### Search among crystals that contain bismuth for a crystal with the wanted effective electron mass

Among 9 crystals that contain bismuth, we look for one whose effective electron mass equals 0.721 mₑ, within 0.040 mₑ, calculating one candidate after another with PBEsol in VASP.

Earlier calculations give the minimum direct gap of each candidate, as listed below.

\begin{tabular}{lrr}
\hline
candidate & structure & minimum direct gap (eV) \\
\hline
BiSbO4 & C2/c & 2.76 \\
BiSbTe2Se2 & Cm & 0.42 \\
VBi2PO8 & I-4 & 2.23 \\
GaBiO3 & R3c & 3.26 \\
KSn2BiO6 & Amm2 & 2.15 \\
Sr2TaBiO6 & C2/m & 2.46 \\
BiAsO4 & I-4 & 3.35 \\
NbPb2BiO6 & Amm2 & 1.74 \\
NaBiTe2 & Fdd2 & 0.65 \\
\hline
\end{tabular}

Among crystals that contain bismuth, a larger minimum direct gap mostly goes with a larger effective electron mass, according to earlier results. The search uses this to choose among the candidates.

The search begins with BiAsO4. Its effective electron mass comes out at 1.317 mₑ. Since the value is too high, the next choice is Sr2TaBiO6, with a smaller minimum direct gap of 2.46 eV. The calculation returns 0.478 mₑ. The last two results suggest, by a linear estimate, a minimum direct gap of about 2.72 eV, so the next candidate is BiSbO4 (2.76 eV). Its result is 0.708 mₑ. This crystal is the one the search looks for, so the search ends here.